Tuning the band gap of HfS2 (single layer) by strain along a shortest lattice vector under uniaxial stress

We run GPAW with PBE at several values of the strain along a shortest lattice vector under uniaxial stress until the band gap of HfS2 (single layer) lies within 0.005 eV of 1.333 eV. Runs are possible only at -2, -1, 0, +1 and +2 %, and the search therefore stays within this set.

We start at 0 % and obtain 1.306 eV. We are below the target and do not yet know the direction, so we probe +1 %. The result is 1.319 eV. A straight line through the two latest runs points to about +2.1 %. The closest available setting, +2 %, returns 1.331 eV. We accept +2 %, which gives 1.331 eV and thus meets the target after three runs.